Search over pressure for a target band gap of ZnCd2SeS2 (P3m1)

The aim was to find the pressure at which the band gap of ZnCd2SeS2 (P3m1) reached 0.650 eV, within 0.004 eV. This was determined by calculations with PBEsol in GPAW. Only the settings 0, 1.5, 3, 4.5 and 6 GPa were accessible to the calculations.

The search began at 0 GPa, where the result was 0.594 eV. Since the first run already lay at an end of the range and fell below the target, the remaining choices lay on a single side. The search moved to 3 GPa, where the result was 0.640 eV. The last step had gone in the right direction but not far enough, so the next run was made further on, at 4.5 GPa. It gave 0.658 eV. The search therefore found no suitable setting. Of the two neighbouring settings 3 GPa and 4.5 GPa, whose results lay on either side of the target of 0.650 eV, 4.5 GPa was closer, with 0.658 eV. Linear interpolation gave an estimate of about 3.8 GPa.